### Screening crystals of space group P3m1 for a target Young's modulus

Among 15 crystals of space group P3m1, we look for one with a Young's modulus within 10 GPa of 172 GPa. Calculations with MACE-MPA-0 in MACE 0.3.16 are run for one candidate at a time. For each candidate the mean nearest-neighbour distance is already known from earlier calculations:

```
candidate       mean nearest-neighbour distance (Å)
ScAlO3                                       1.8927
ZrWN                                         2.1650
EuCd2SbAs                                    2.8950
TaCrWP3                                      2.3836
SrMgCuBi2                                    2.9438
Co5Pt3SiGe3                                  2.4178
TiRuMo2N4                                    2.1297
CoPdGe                                       2.4746
In2Co3Cu3Ag3Pd                               2.5908
TiMo3CN3                                     2.1526
Mg3Hg5SeS7                                   2.5422
Cd2Hg2TeS3                                   2.6282
AlInSbN                                      2.1742
TaNbN                                        2.1676
SrHfCO                                       2.1542
```

For crystals of space group P3m1, earlier results show that mean nearest-neighbour distance and Young's modulus mostly move in opposite directions: a larger mean nearest-neighbour distance usually means a lower Young's modulus. The choice follows from this.

The first candidate is Mg3Hg5SeS7, with a Young's modulus of 42 GPa.

Since the value is too low, we choose AlInSbN, whose mean nearest-neighbour distance is smaller, at 2.1742 Å. Its result is 56 GPa.

This is too low, so the next candidate should have a smaller mean nearest-neighbour distance: TiRuMo2N4, with 2.1297 Å. It gives 383 GPa.

Since the value is too high, we choose TaNbN, whose mean nearest-neighbour distance is larger, at 2.1676 Å. Its result is 168 GPa.

The search is therefore complete after four runs, and this crystal is the answer.